At which biaxial strain in the (001) plane does the density of AlIn2N3 (Cmc2_1) reach 5.888 g/cm³, within 0.010 g/cm³? We answer this with PBE calculations in VASP. Runs are only possible at the settings 0, +1, +2 and +3 %.

Starting at +3 %, the result is 5.669 g/cm³. The value so far is too low. Since stretching a crystal usually lowers its density, the next setting is +2 %, which gives 5.739 g/cm³. A linear estimate from the last two points puts the target near -0.1 %. We run at 0 %, the closest setting, and get 5.890 g/cm³. With this result inside the tolerance, the search is complete.